**Finding the biaxial strain in the (010) plane that gives NiPt3Si3Ge (Pm) a chosen density**

At which biaxial strain in the (010) plane does the density of NiPt3Si3Ge (Pm) reach 11.464 g/cm³, within 0.020 g/cm³? Calculations with PBE in VASP 6.6.1 answer this. Calculations are available only at the following settings: -3.6, -2.4, -1.2 and 0 %.

The search begins at 0 %, where the result is 11.105 g/cm³. The value so far is too low. Since stretching a crystal usually lowers its density, the next setting should lie on the side this indicates, so we try -2.4 %. It gives 11.351 g/cm³. A straight line through the last two runs reaches the target at about -3.5 %. The nearest available setting is -3.6 %, which gives 11.477 g/cm³. The result lies within the tolerance, so no further runs are needed.